The aim is to find which of 11 crystals of space group P6_3/mmc has a maximum zone-centre phonon frequency without LO shift of 348 cm⁻¹ to within 20 cm⁻¹. Candidates are taken one at a time and calculated with HISS in the unnamed plane-wave code.

The table below gives the volume per atom for each candidate, taken from earlier calculations.

| candidate | volume per atom (Å³) |
|---|---|
| LaCuO2 | 18.0 |
| MoN | 9.7 |
| CaCuAs | 20.0 |
| CaCuSb | 23.7 |
| BaO | 24.5 |
| LiNbO2 | 9.4 |
| CaCuP | 18.5 |
| Ti2In | 18.1 |
| MoAs | 15.6 |
| MoP | 13.9 |
| MoC | 10.1 |

In crystals of space group P6_3/mmc, as earlier results show, the maximum zone-centre phonon frequency without LO shift mostly decreases as the volume per atom becomes larger. This served as our guide in the search.

For Ti2In, the first candidate, the calculated maximum zone-centre phonon frequency without LO shift is 289 cm⁻¹. Too low, so we move to a smaller volume per atom. The candidate MoAs has 15.6 Å³ and gives 340 cm⁻¹. That matches the target of 348 cm⁻¹, and the search stops after two runs.